Calculations with SCAN in GPAW, done one candidate at a time, are used to find which of 11 crystals of three elements has a density of states near the Fermi level of 0.115 states/eV per atom within 0.020 states/eV per atom. The crystal structures had been relaxed with rev-vdW-DF2 before these calculations. Known values of mean atomic mass for all candidates are listed below.

| candidate | mean atomic mass (u) |
|---|---|
| BSbN2 (Cmm2) | 40 |
| ZrMoTe4 (P-6m2) | 116 |
| ZnSnS2 (P4mm) | 62 |
| Ga2Ge2Te5 (P-3m1) | 103 |
| ReTeS (P-6m2) | 115 |
| ReWTe4 (P-6m2) | 147 |
| WPbSe4 (P2/m) | 118 |
| TaWTe4 (P-6m2) | 146 |
| TaFeS4 (P-6m2) | 61 |
| PtTeS (P-6m2) | 118 |
| Si4GeC3 (Pmm2) | 28 |

The choice is guided by earlier results for crystals of three elements: those with a higher mean atomic mass mostly have a higher density of states near the Fermi level. The first candidate is TaWTe4, with a density of states near the Fermi level of 0.505 states/eV per atom. Since the result exceeds the target, TaFeS4 follows, its mean atomic mass being lower at 61 u. The result is 0.441 states/eV per atom. With the result too high, Si4GeC3 is chosen for its lower mean atomic mass of 28 u. It returns 0.107 states/eV per atom. The search ends here, since this crystal meets the target of 0.115 states/eV per atom.